This part of the data set asks at which biaxial strain in the (0001) plane the maximum atomic spin moment of VMo3S8 (P-6m2) reaches 0.557 μB, within 0.009 μB. The answer comes from calculations with PBEsol in GPAW. The crystal structures had been relaxed with rev-vdW-DF2 before these calculations were made. The data set contains runs for -1.5, -0.75, 0, +0.75 and +1.5 %, and for no other settings.

The first setting tried is +0.75 %, and the result is 0.599 μB. The result lies above the target. To learn which way to go, a second run is made at 0 %, giving 0.561 μB. The result is within the tolerance, so the search stops here.